**Which biaxial strain in the (001) plane brings W3MoO12 (P4) to the target minimum direct gap?**

This part looks for the biaxial strain in the (001) plane that gives W3MoO12 (P4) a minimum direct gap of 0.583 eV, within 0.030 eV. All runs use PBE in CP2K. The workflow supports runs at -1.5, -0.75, 0 and +0.75 % and at no other settings.

The starting point is 0 %, with a result of 0.388 eV. Too low so far. Since one run gives no direction, we add a run at +0.75 % and get 0.166 eV.

A straight line through the last two runs reaches the target at about -0.66 %. The nearest available setting is -0.75 %, which gives 0.598 eV. This is close enough to the target of 0.583 eV, and the search ends after three runs.